**Searching crystals of space group P4/nmm for a crystal with the wanted c-axis Drude plasma energy**

I search 12 crystals of space group P4/nmm for a c-axis Drude plasma energy of 3.931 eV, within 0.200 eV. Each candidate gets its own PBEsol calculation in the unnamed plane-wave code. Here is the Fermi velocity for each candidate, as known from earlier calculations.

```
candidate,mean Fermi velocity (×10⁵ m/s)
TaW,7.26
AlAg,8.83
TiAl,3.23
PtRh,3.48
ZrAu,4.86
PtRu,5.38
AlCu,9.01
TiNi,2.27
IrRu,6.50
TaAu,2.86
NiRu,3.50
TiCd,3.58
```

For crystals of space group P4/nmm, earlier results show the Fermi velocity and the c-axis Drude plasma energy mostly rising together. I use this to pick the next candidate.

AlAg goes first, at 7.029 eV. Since the result lies above the target, I pick ZrAu, whose Fermi velocity is lower at 4.86 ×10⁵ m/s. It gives 4.136 eV. Too high, so I move to a lower Fermi velocity. TiCd has 3.58 ×10⁵ m/s and comes out at 3.888 eV. This lies within the tolerance, so the search ends with this crystal after three runs.